Aim of this series: the share of Rh replaced by Au giving MgRh (CsCl type) a shear modulus of 33.2 GPa within 0.6 GPa, found from runs with PET-OMAD-S in UPET. Runs were possible only at 0, 25, 50 and 100 %.

The first run, at 50 %, gave 35.0 GPa. Since the value was too high and one run gave no direction, the next run was placed at 25 %. Result: 52.9 GPa. The change went away from the target. Reversed to 100 %, which gave 31.8 GPa. Between the neighbouring settings 50 % and 100 % the result crossed the target, 33.2 GPa, but neither run landed within the tolerance. Best result: 100 %, giving 31.8 GPa. A straight-line estimate placed the target near 78 %.

Runs, in the order made:

| share replaced (%) | shear modulus (GPa) |
|---|---|
| 50 | 35.0 |
| 25 | 52.9 |
| 100 | 31.8 |